The question is which of 8 crystals of space group R3 that contain oxygen has a lattice parameter c of 13.50 Å, within 0.01 Å. I calculated the lattice parameter c one candidate at a time with LDA in GPAW. I started from the mean atomic mass, which is known for all candidates:

| candidate | mean atomic mass (u) |
|---|---|
| Al2GaInO6 | 33.5 |
| Al3GaO6 | 24.7 |
| AlGa3O6 | 33.2 |
| Mg2SiGeO6 | 24.5 |
| Mg2TiGeO6 | 26.5 |
| Zn2GeSnO6 | 41.8 |
| Mg2GeSnO6 | 33.6 |
| Na2TaNbO6 | 41.6 |

For crystals of space group R3 that contain oxygen, earlier results show that those with a higher mean atomic mass mostly have a larger lattice parameter c, so I used that to guide the choice.

The first run, on Mg2GeSnO6, gives 13.69 Å. Since the value is too high, the next choice is Mg2TiGeO6, whose mean atomic mass is lower at 26.5 u. The result is 13.61 Å. With the value too high, the next candidate is Mg2SiGeO6, with a lower mean atomic mass (24.5 u). It yields 13.50 Å. Mg2SiGeO6 comes out at 13.50 Å, on target. In total I needed three runs.